Al2SbAs (R3m): finding the biaxial strain in the (11-20) plane that gives a chosen volume per atom

At which biaxial strain in the (11-20) plane does the volume per atom of Al2SbAs (R3m) come to 26.0 Å³, within 0.1 Å³? I answered this with PBEsol+D3(BJ) calculations in SIESTA 5.4.2. The available settings are -2, -1, 0, +1 and +2 %. No runs are possible between or beyond these values.

I began with a run at 0 % and got 25.6 Å³.
At this point the result was too low. It is known that stretching a crystal usually gives it more volume, and that told me which side to search on. The next setting was +1 %, with a result of 26.0 Å³.
Since this lies within the tolerance, no further runs were needed. The search took two runs in total.